Among 14 crystals that contain aluminium, we looked for one with a formation energy of −0.13 eV/atom, within 0.03 eV/atom. The formation energy was calculated with LDA in Quantum ESPRESSO 7.5, candidate by candidate.

We started from earlier results. The table gives the volume per atom for each candidate.

| candidate | structure | volume per atom (Å³) |
|---|---|---|
| AlGa2P3 | Cm | 19.7 |
| Al2Ru3Mo3 | R32 | 14.0 |
| Al4AsP3 | R3m | 20.6 |
| AlSb | wurtzite | 28.4 |
| Al3P2N | P3m1 | 16.5 |
| Al3Co2Ir | P-3m1 | 11.7 |
| AlIn2N3 | P-3m1 | 10.8 |
| Al2B2PN3 | Pmm2 | 9.3 |
| ZrAlB4 | Pmmm | 9.1 |
| AlBPN | P3m1 | 11.2 |
| Mn2CrAlN | P4/mmm | 10.2 |
| InAlSb2 | R3m | 30.8 |
| V2Al | I4/mmm | 13.4 |
| Al3BN4 | P3m1 | 9.2 |

For crystals that contain aluminium, earlier data linked volume per atom and formation energy. A larger volume per atom mostly came with a higher formation energy. That guided which candidate we tried.

1. First came AlGa2P3. Its formation energy was −0.47 eV/atom.
2. The result was below the target. We chose AlSb, whose volume per atom was larger at 28.4 Å³. It gave −0.15 eV/atom.

This crystal met the target of −0.13 eV/atom. The search ended.